For 12 crystals that contain scandium, the question is which one has an effective hole mass of 1.8 mₑ, give or take 0.1 mₑ. The effective hole mass of each candidate is calculated in turn with PBEsol in FLEUR. For the crystal structures, a prior relaxation with PBE was used. From earlier calculations, the candidates have the following values of the minimum direct gap.

```
candidate,minimum direct gap (eV)
Sc3Al3Ga2N8 (P3m1),2.6
ScCuS2 (P3m1),1.5
ScGaN2 (P3m1),2.1
YSc2InN4 (P2/m),0.7
Sc2O3 (P-3m1),3.8
Sc2Ga2InN5 (R-3m),1.4
LaScO3 (P3m1),3.6
Sc2GaN3 (Immm),1.7
ScBN2 (P3m1),2.0
Sc3InN4 (R-3m),1.6
Sc4In3N7 (C2/m),1.7
YScAl2N4 (Cmmm),0.7
```

The choice of candidates follows a pattern seen in earlier results for crystals that contain scandium: a larger minimum direct gap mostly comes with a larger effective hole mass. Starting with Sc4In3N7, the calculation gives 0.5 mₑ. That is too low, so a crystal with a larger minimum direct gap comes next: LaScO3, with 3.6 eV. It gives 1.8 mₑ. With this result, the search has found its crystal.